# Density of Na2SeO3 (P321) as a function of biaxial strain in the (0001) plane

This record follows a search for the biaxial strain in the (0001) plane that brings the density of Na2SeO3 (P321) to 3.25 g/cm³, within 0.01 g/cm³. All runs used PBEsol in VASP. Results can be looked up for the settings 0, +0.75, +1.5 and +2.25 %, but not for any intermediate setting.

At 0 %, the first run gives 3.35 g/cm³. We know that stretching a crystal usually lowers its density. With the value too high, the next run uses +1.5 % and gives 3.28 g/cm³. A straight line through the last two runs reaches the target at about +2.14 %. The nearest setting available is +2.25 %, which gives 3.25 g/cm³. With this result the target of 3.25 g/cm³ is met, and the search ends.